### Locating a target formation energy among crystals of space group I-4m2 that contain nitrogen

Which of 11 crystals of space group I-4m2 that contain nitrogen reaches a formation energy of −1.494 eV/atom, within 0.060 eV/atom? Each candidate is calculated in turn with PET-OMAD-S in UPET. The following table gives, for each candidate, the volume per atom obtained in earlier calculations.

| candidate | volume per atom (Å³) |
|---|---|
| ScAl2N3 | 11.6 |
| Cd4SbBr2N | 23.2 |
| Zr2TiMoN4 | 10.7 |
| Ga5SbN4 | 14.3 |
| TaMoN | 12.3 |
| AlGaPN | 12.9 |
| Cu2IN | 19.3 |
| Al2GaN3 | 10.8 |
| Al2InAs2N | 19.1 |
| Al2BAsN2 | 11.7 |
| AlGa2Bi2N5 | 14.3 |

The choice is guided by earlier results for crystals of space group I-4m2 that contain nitrogen, in which the formation energy is mostly higher where the volume per atom is larger. The search starts with Cd4SbBr2N, which gives −0.010 eV/atom. Too high. Moving to a smaller volume per atom, the next candidate is AlGaPN (12.9 Å³), which gives 0.020 eV/atom. For AlGaPN, the result departs from the target despite the rule of thumb. The volume per atom is evidently not the only factor, and the search proceeds. Since the result lies above the target, the next candidate should have a smaller volume per atom. The choice is Zr2TiMoN4 (10.7 Å³), giving −1.515 eV/atom. The crystal sought is thus found, its value meeting the target of −1.494 eV/atom within the tolerance.